Finding a crystal with a given ionisation energy among films that contain oxygen

Here is the question. Which of these 13 films that contain oxygen has an ionisation energy of 6.4 eV, within 0.1 eV? We calculate the ionisation energy one candidate at a time, with PBEsol+D3(BJ) in GPAW. Before these calculations, the crystal structures had been relaxed. The method for that was PBEsol.

The table below lists the band gap for each candidate. These values come from earlier calculations.

| candidate | crystal structure | film | band gap (eV) |
|---|---|---|---|
| Ga3InO6(100) | – | 12 Å, In at the surface | 2.13 |
| SnSiO4(100) | Pmn2_1 | 5.9 Å | 1.41 |
| Cd2As2SeO6(110) | – | 11 Å, Se at the surface | 1.59 |
| Bi2TeO2(101) | I4/mmm | 7.6 Å | 0.99 |
| Sr2InPO6(110) | Fm-3m | 10.9 Å | 0.28 |
| Cd2As2O7(110) | C2/m | 16.4 Å | 1.78 |
| GaInO3(10-10) | P6_3/mmc | 5.8 Å | 1.32 |
| SiGeO4(100) | C2/m | 13.1 Å | 0.16 |
| SnO2(100) | P4_2/mnm | 11.9 Å | 1.47 |
| Cd2As2SO6(110) | – | 11 Å, S at the surface | 1.82 |
| In2O3(0001) | R-3c | 4.9 Å | 1.22 |
| GeO2(100) | P4_12_12 | 7.5 Å | 2.69 |
| LiAlO2(001) | P4_12_12 | 9.4 Å | 3.83 |

Among films that contain oxygen, earlier results link the two properties. A larger band gap mostly comes with a higher ionisation energy. That guides the next choice.

We start with SnO2(100). The result is 8.1 eV.

Too high. We move to Sr2InPO6(110), whose band gap is smaller at 0.28 eV. That gives 5.3 eV.

A linear estimate from the last two points says the band gap should be about 0.75 eV. The closest remaining candidate is Bi2TeO2(101), with 0.99 eV. Its result is 4.1 eV.

That is a step back. Bi2TeO2(101) moved away from the target, against the trend. So the band gap alone does not decide it. We fell short. So we pick SnSiO4(100), which has a larger band gap of 1.41 eV. The result is 7.5 eV.

The value is above the target. Next comes a crystal with a smaller band gap: In2O3(0001), at 1.22 eV. Its result is 5.7 eV.

We fell short. So we pick GaInO3(10-10), which has a larger band gap of 1.32 eV. The result is 6.4 eV.

That is close enough to the target. This crystal is the one, and it took six runs to find.